# Selection from crystals that contain phosphorus on the basis of formation energy

We require a crystal, from 9 crystals that contain phosphorus, whose formation energy is −3.18 eV/atom (tolerance 0.09 eV/atom). Each candidate is calculated in turn with the unnamed plane-wave code at the r2SCAN level. Known values of mean atomic mass for the candidates are as follows.

| candidate | mean atomic mass (u) |
|---|---|
| AuP2 (P2_1/c) | 86.31 |
| Ga6Sb3As2P (Cm) | 80.37 |
| Al2AsP (P-3m1) | 39.96 |
| GaP (wurtzite) | 50.35 |
| Ga2In2AsP3 (R3m) | 67.12 |
| In6Sb3PN2 (Cm) | 92.77 |
| ScPO4 (I4_1/amd) | 23.32 |
| Al2AsP (P-6m2) | 39.96 |
| InPO4 (I4_1/amd) | 34.96 |

The selection draws on earlier results for crystals that contain phosphorus, in which a higher mean atomic mass has mostly been accompanied by a higher formation energy.

1. The first candidate is AuP2, with a formation energy of −0.06 eV/atom.
2. The value exceeds the target. We therefore moved to ScPO4, whose mean atomic mass is lower at 23.32 u, and obtained −3.17 eV/atom.

That identifies the crystal sought. The search is complete after two runs.